To find the thickness of a film with (110) faces at which Li2O (antifluorite) has a minimum direct gap of 3.56 eV (within 0.01 eV), calculations were run with PBEsol using FLEUR. Before these calculations, all structures were relaxed with a different method, PBE. Within this data set, results can only be looked up at 4.9, 8.2, 11.5 and 14.7 Å.

Starting at 8.2 Å, the calculation gives 3.48 eV. Too low so far. A second point is needed to find the direction, and the run at 14.7 Å gives 3.58 eV. One of the runs at 8.2 Å and 14.7 Å is above the target and the other below, so 11.5 Å is tried next. It gives 3.56 eV. This is within the tolerance, so the search ends at 11.5 Å with 3.56 eV, after three runs in total.